We are looking for a crystal with a formation energy of -1.217 eV/atom, within 0.080 eV/atom, among 8 crystals that contain zinc. The formation energy of each candidate is calculated with SevenNet-l3i5 in SevenNet, one by one.

From previous calculations, the candidates have these values of volume per atom:

```
candidate	structure	volume per atom (Å³)
ZnCu2GeTe2Se2	P1	25.1
ZnAlRe2	P4/mmm	14.7
MgZnF4	Cmmm	11.8
ZnCdCuO3	P3m1	13.6
MgZn2O3	Cc	12.3
ZnSnN2	Ima2	17.4
Mg3ZnS4	P4/mmm	17.6
Ca2ZnN2	I4/mmm	16.4
```

Past results for crystals that contain zinc point the way, since a larger volume per atom in these crystals has mostly come with a higher formation energy.

MgZnF4 goes first, and its formation energy comes out at -2.961 eV/atom. That falls short of the target, which points to a larger volume per atom. The choice is Mg3ZnS4, with a volume per atom of 17.6 Å³, and it comes out at -1.184 eV/atom. That matches the target of -1.217 eV/atom, so this crystal is the one the search was after.